For GaCuS2 (I-42d), the biaxial strain in the (110) plane is varied until the volume per atom lies within 0.05 Å³ of 18.21 Å³. The volume per atom at each setting is calculated with r2SCAN in VASP. Runs are available only at -3.6, -2.4, -1.2 and 0 %.

The first run, at 0 %, gives 18.59 Å³. The current value is too high, and stretching a crystal usually gives it more volume. This points to -1.2 % as the next setting. It gives 18.31 Å³. The step helped but did not suffice. At -2.4 %, further along, the result is 18.04 Å³. Between the adjacent settings -2.4 % and -1.2 % the result crosses 18.21 Å³, yet neither run is within the tolerance. Of the two, -1.2 % is closer, giving 18.31 Å³. A linear estimate puts the crossing at about -1.6 %.